## Finding the pressure at which LiMg (CsCl type) reaches a target volume per atom

Exercise: at which pressure does the volume per atom of LiMg (CsCl type) reach 20.089 Å³, within 0.200 Å³? Calculations with PBE in Quantum ESPRESSO answer this. The available settings are limited to 0, 1.5, 3 and 6 GPa.

The first run, at 1.5 GPa, gives 19.180 Å³.

Because pressure lowers the volume per atom, a result that is too low calls for 0 GPa next. It gives 20.220 Å³. This matches 20.089 Å³ within the tolerance, which ends the search.